Among 8 crystals of space group P3m1 that contain arsenic, I searched for the one whose density is 5.5 g/cm³, with a tolerance of 0.1 g/cm³. I calculated the density for each candidate in turn using PET-OMAD-S in UPET. I started from the known mean atomic mass of the candidates, listed below.

```json
[
  {"candidate": "In6SbAs4P", "mean atomic mass (u)": 95.11},
  {"candidate": "Zn2Hg2As2BrCl", "mean atomic mass (u)": 99.64},
  {"candidate": "Al6SbAs4P", "mean atomic mass (u)": 51.19},
  {"candidate": "Ga2InBiAs2", "mean atomic mass (u)": 102.18},
  {"candidate": "Ga6SbAs4P", "mean atomic mass (u)": 72.56},
  {"candidate": "Li2Ga2InAs", "mean atomic mass (u)": 57.18},
  {"candidate": "Al3In3As2N4", "mean atomic mass (u)": 52.61},
  {"candidate": "Ga4Sb3As", "mean atomic mass (u)": 89.89}
]
```

My choice was guided by a trend in earlier results for crystals of space group P3m1 that contain arsenic: those with a higher mean atomic mass mostly also have a higher density. I started with Zn2Hg2As2BrCl, which gave 6.3 g/cm³. Because the result was too high, I looked for a lower mean atomic mass and chose Ga6SbAs4P at 72.56 u. I got 5.2 g/cm³. Because the result was too low, I looked for a higher mean atomic mass and chose Ga4Sb3As at 89.89 u. I got 5.5 g/cm³. This crystal matches the target of 5.5 g/cm³ within the tolerance, which ended my search.